# Adjustment of pressure to reach a prescribed mean nearest-neighbour distance for Mg3CdO4 (Pm-3m)

For Mg3CdO4 (Pm-3m), the pressure giving a mean nearest-neighbour distance of 2.195 Å within 0.001 Å is located with CHGNet 0.3.0 calculations in the chgnet package. Results can be obtained at 0, 1.5, 3, 4.5 and 6 GPa and at no intermediate or additional settings.

Starting at 0 GPa, the result is 2.222 Å. It is known that pressure usually brings the atoms closer together. With the current value too high, 1.5 GPa was therefore chosen next, and 2.214 Å was obtained. A linear estimate from the last two runs puts the target near 5.1 GPa. At 4.5 GPa, the closest setting available, 2.201 Å is obtained. The linear estimate based on the last two runs is 5.9 GPa. Taking the nearest available setting, 6 GPa, yields 2.195 Å. This result lies within the tolerance of the target value, so no further runs were made.